### Searching crystals that contain iridium for a target Fermi velocity

The search covers 11 crystals that contain iridium and seeks a Fermi velocity of 5.12 ×10⁵ m/s, within 0.10 ×10⁵ m/s. The Fermi velocity of each candidate is calculated separately with PBEsol in FLEUR MaX-R8.1. Structural relaxation preceded these calculations and was performed with PBE.

The following table gives the known mean atomic mass of every candidate.

```
candidate         mean atomic mass (u)
IrMo2 (fluorite)                   128
IrW (Pmma)                         188
IrRu (WC type)                     147
Co3Ir (Pmm2)                        92
NbIr (P4/mmm)                      143
IrRu (R-3m)                        147
Fe2PdIr (P4/mmm)                   103
CoIrRu2 (I4/mmm)                   113
TiAlIr2 (P4/mmm)                   115
ZrIr (CsCl type)                   142
IrRu (P4/mmm)                      147
```

The choice of candidates is guided by earlier results for crystals that contain iridium, in which a higher mean atomic mass mostly coincides with a higher Fermi velocity.

The search starts with IrRu (R-3m), whose Fermi velocity comes out as 6.83 ×10⁵ m/s.

Because the result is too high, TiAlIr2 is calculated next. Its mean atomic mass of 115 u is lower, and it yields 5.07 ×10⁵ m/s.

This is the crystal that was looked for, and the search ends.